Which of 13 crystals of three elements has a mean nearest-neighbour distance of 2.03 Å, within 0.04 Å? Mean nearest-neighbour distance is calculated for one candidate at a time with LDA in SIESTA. Known values of mean atomic mass for all candidates:

| candidate | structure | mean atomic mass (u) |
|---|---|---|
| ZrNbO4 | P4/mmm | 41.35 |
| PtSnSe4 | P2_1/m | 104.95 |
| HfGeO4 | Cmmm | 52.52 |
| YInCu2 | Heusler | 82.70 |
| GaAlN2 | R-3m | 31.18 |
| InAg6Sn | P4/mmm | 110.09 |
| HfVO4 | I4_1md | 48.90 |
| KTaO3 | Pnma | 53.61 |
| Au3PtIr2 | P4mm | 195.07 |
| Bi4Te3Se3 | R-3m | 145.56 |
| In2NiBi2 | I4mm | 141.26 |
| Ga2GeSe4 | R-3m | 75.42 |
| Ga2TeSe | P4/mmm | 86.50 |

The choice of the next candidate follows a trend seen in earlier results for crystals of three elements: a higher mean atomic mass mostly comes with a larger mean nearest-neighbour distance.

The first candidate is PtSnSe4. Its mean nearest-neighbour distance is 2.58 Å.

Since the value is above the target, ZrNbO4 is chosen for its lower mean atomic mass (41.35 u). Result: 2.15 Å.

Above target. A candidate with a lower mean atomic mass is taken: GaAlN2, mean atomic mass = 31.18 u, giving 2.04 Å.

With 2.04 Å, GaAlN2 meets the target of 2.03 Å after three runs.